Target: a volume per atom of 21.50 Å³ for CuAgCl2 (P3m1), with a tolerance of 0.10 Å³. We vary the share of Ag replaced by Na and calculate each case with PBEsol in Quantum ESPRESSO 7.5. Any run has to use one of 0, 33.3, 66.7 and 100 %. Settings in between are not available.

At 100 % the result is 22.73 Å³.
The first run used an end of the available range and gave a value above the target. Only settings on one side remain, so 33.3 % is run next. It gives 21.72 Å³.
That step went the right way but not far enough, so we go on to 0 %. It gives 21.21 Å³.
The target 21.50 Å³ falls between the results for 0 % and 33.3 %, which sit next to each other in the list of settings. Both miss the tolerance. The best we can do is 33.3 %, with 21.72 Å³. Interpolating linearly, the target would be hit at about 19 %.